# Search over strain along [001] under uniaxial stress for a wanted volume per atom of ZrGeO4 (I4_1/a)

For ZrGeO4 (I4_1/a), the strain along [001] under uniaxial stress was sought at which the volume per atom equals 10.536 Å³, within 0.006 Å³. The answer was obtained from PBEsol calculations in VASP. The answer has to be looked for among 0, +0.75, +1.5 and +2.25 %, since runs are possible at these settings only.

The first run, at 0 %, gave 10.405 Å³. It is known that stretching a crystal usually gives it more volume. With the current value too low, the search was therefore moved to +1.5 %, where 10.489 Å³ was found. By a linear estimate through the last two runs, about +2.34 % would be needed. At +2.25 %, the nearest setting available, 10.532 Å³ was obtained. The target of 10.536 Å³ is met within the tolerance, so no further runs were needed.

A complete list of the runs is given below, in chronological order.

| strain (%) | volume per atom (Å³) |
|---|---|
| 0 | 10.405 |
| 1.5 | 10.489 |
| 2.25 | 10.532 |